### The formation energy across crystals that contain manganese and the search for a target value

The target is a formation energy of -1.49 eV/atom, within 0.06 eV/atom, among 10 crystals that contain manganese. We evaluate the candidates singly with PBEsol in Quantum ESPRESSO.

The table below lists the mean nearest-neighbour distance of every candidate from earlier calculations.

```
candidate,mean nearest-neighbour distance (Å)
MnFeNi5Ir (Pmm2),2.4732
Mn2CdSnO6 (P-3m1),1.9506
Mn2Co3Au3 (P-4m2),2.5944
MnAsPO6 (P312),1.7883
BaNbMnAs2 (I-4m2),2.7108
Mn6AlAuC2 (P4/mmm),2.0567
Rb2MnHgF6 (Fm-3m),2.2074
MnFeNi5Ru (Pmm2),2.4661
VMn3Ag2O8 (R-3m),1.9793
Mn3Cd2O8 (C2/m),1.9257
```

Earlier results for crystals that contain manganese show that those with a larger mean nearest-neighbour distance mostly have a higher formation energy. This guides the choice of candidates.

We begin with MnFeNi5Ir, which gives -0.07 eV/atom. Too high. The next candidate, Mn2CdSnO6, has a smaller mean nearest-neighbour distance (1.9506 Å) and yields -1.48 eV/atom. This crystal is the one the search looks for, so it ends here.